The task is to find which of 14 crystals that contain selenium reaches a minimum direct gap of 0.538 eV ±0.070 eV. Candidates are run one by one with r2SCAN+D3(BJ) in the unnamed plane-wave code.

Earlier calculations give the mean nearest-neighbour distance of each candidate:

```
candidate,mean nearest-neighbour distance (Å)
GaIn2Se3 (P1),2.511
Li3AlGa2Se3S3 (Cm),2.510
H4SeCN2 (Pnma),1.161
SnSeS (C2/m),2.620
Se2C (Pbcn),1.691
Bi2Sb2Te5Se (Pm),3.028
WMoSe2S2 (P-6m2),2.466
ZrSn2SeS5 (P3m1),2.585
Bi2Te2Se (R-3m),3.051
SiSe2 (Ibam),2.281
HfSeS (C2/m),2.582
HfPtSe3S (P3m1),2.545
InBiSe3 (R3m),2.784
HfSiSe4 (I4_1/amd),2.339
```

Earlier results for crystals that contain selenium show that a larger mean nearest-neighbour distance mostly goes with a smaller minimum direct gap, which guides the choice here.

GaIn2Se3 goes first and gives a minimum direct gap of 1.006 eV. Above the target. A larger mean nearest-neighbour distance is tried with InBiSe3 (2.784 Å), which gives 1.115 eV. InBiSe3 breaks the rule of thumb and moves away from the target. The mean nearest-neighbour distance isn't everything. Since the value is too high, the next candidate is Bi2Te2Se, whose mean nearest-neighbour distance is larger (3.051 Å). Result: 0.546 eV. This crystal fits, so the search stops.